# Picking one of the crystals that contain indium by its formation energy

Which of these 9 crystals that contain indium has a formation energy of -0.3879 eV/atom, within 0.0200 eV/atom? To answer that, the candidates were calculated one at a time with MACE-MPA-0 in MACE 0.3.16.

The table below lists the mean nearest-neighbour distance for each candidate, as known from earlier calculations.

| candidate | structure | mean nearest-neighbour distance (Å) |
|---|---|---|
| Al3InSb4 | P-43m | 2.715 |
| ZnAlInO4 | R3m | 1.971 |
| Al2InSbN2 | Imm2 | 2.188 |
| Zr2InAu2 | P4/mbm | 2.863 |
| GaIn4P5 | R3m | 2.528 |
| ScGa2InN4 | R3m | 2.190 |
| In2Te2S | Cm | 2.661 |
| In2GeTe2S2 | I-4m2 | 2.676 |
| Ga2In4Sb2AsP3 | Cm | 2.550 |

Among crystals that contain indium, a larger mean nearest-neighbour distance has mostly gone with a higher formation energy in earlier results. I used that to guide the choice. I started with GaIn4P5, which gives -0.2493 eV/atom. That is too high, so the next candidate should have a smaller mean nearest-neighbour distance: ScGa2InN4, with a mean nearest-neighbour distance of 2.190 Å. It gives -0.3969 eV/atom. This crystal is the answer, since its result is within the tolerance of the target.